Dependence of the density of Ni2Cu5 (C2/m) on the biaxial strain in the (001) plane

The question here is which biaxial strain in the (001) plane gives Ni2Cu5 (C2/m) a density of 9.21 g/cm³, within 0.01 g/cm³. It is answered by a series of PW91 calculations in SIESTA 5.4.2. Calculations are available only at the settings -3, -2, -1 and 0 %.

Starting at 0 %, the calculation produces 8.97 g/cm³.

The value so far is too low. Since stretching a crystal usually lowers its density, the next run used -1 %, which gave 9.05 g/cm³.

The last two results, joined by a straight line, point to about -3.0 %. Since the nearest available setting is -3 %, the next run is made there. It gives 9.21 g/cm³.

This is close enough to the target of 9.21 g/cm³, and the search stops.

For reference, the runs described above are given below in the order in which they were made.

| strain (%) | density (g/cm³) |
|---|---|
| 0 | 8.97 |
| -1 | 9.05 |
| -3 | 9.21 |